For NaCl (rock salt), the biaxial strain in the (001) plane giving a strain normal to the plane of 0.562 %, within 0.060 %, was sought. The runs used r2SCAN in GPAW. Runs were available for -1.5, -0.75, +0.75 and +1.5 %, and only for these.

Starting at +0.75 %, the calculation returned -0.272 %. -0.75 % was run next and gave 0.275 %. It lay on the side indicated by physics, since a crystal that is stretched in a plane usually gets thinner across it and the value so far had been too low. The straight line through the last two points crossed the target at about -1.54 %. At -1.5 %, the nearest setting, the result was 0.564 %. With this the target of 0.562 % was met within the tolerance, and the search stopped.